Which of 10 crystals of space group Cm has a maximum zone-centre phonon frequency without LO shift of 1352.0 cm⁻¹, within 30.0 cm⁻¹? We calculate the maximum zone-centre phonon frequency without LO shift for one candidate at a time. Each run uses PET-OMat-S in UPET. The table below lists the mean nearest-neighbour distance of each candidate from earlier calculations.

```
candidate   mean nearest-neighbour distance (Å)
Co2Ni                                    2.4648
AlB5P2N4                                 1.5957
Ge4SnTe4S                                2.7536
SiSnPb8                                  2.8947
Ga4SbAs2P                                2.4598
HfNbAs4                                  2.6759
Ta2NbVO10                                1.8881
TaCr5N6                                  2.0120
ScAl2Ga3N6                               1.9388
Sc2GaIn3N6                               2.2196
```

Earlier data on crystals of space group Cm help here. In these, the maximum zone-centre phonon frequency without LO shift is mostly lower where the mean nearest-neighbour distance is larger. This tells us which candidate to try.

1. We begin with SiSnPb8, which gives 253.8 cm⁻¹.
2. The result is below the target. The next candidate should have a smaller mean nearest-neighbour distance. We take AlB5P2N4, whose mean nearest-neighbour distance is 1.5957 Å. It gives 1350.5 cm⁻¹.

The tolerance is met. We have found the crystal we were looking for.